## Finding the biaxial strain in the (001) plane that gives Ba2HfPbO6 (P4/mmm) the wanted mean nearest-neighbour distance

The task is to find the biaxial strain in the (001) plane that brings the mean nearest-neighbour distance of Ba2HfPbO6 (P4/mmm) to 2.266 Å, within 0.001 Å, using PET-OMAD-S in UPET. Before guessing, remember that the setting can only be -0.75, 0, +0.75 and +1.5 %, because those are the runs we are able to do.

At 0 %, the first calculation comes out at 2.258 Å. With the value too low, and given that stretching a crystal usually moves its atoms apart, the next setting to try is +1.5 %. It gives 2.273 Å. From a linear estimate based on the last two runs, the target should be near +0.80 %, so the next run is at +0.75 %, the nearest available, giving 2.265 Å. So we are within the tolerance of the target and can stop here.